### Tuning the lattice parameter a of Ag6AsPO8 (P23) by pressure

At which pressure does Ag6AsPO8 (P23) have a lattice parameter a of 5.96 Å, to within 0.01 Å? We address this with PBEsol calculations in VASP. Calculations could be carried out at 0, 4, 8, 12 and 16 GPa and at no other settings.

At 0 GPa, the calculation yields 6.04 Å. The result so far is too high. It is known that pressure usually shortens the lattice parameters. The next run therefore uses 8 GPa. It gives 5.89 Å. A linear estimate from the last two points puts the target near 4.3 GPa. We run at 4 GPa, the closest setting available. The result is 5.96 Å. The tolerance is met, and the search stops after three runs.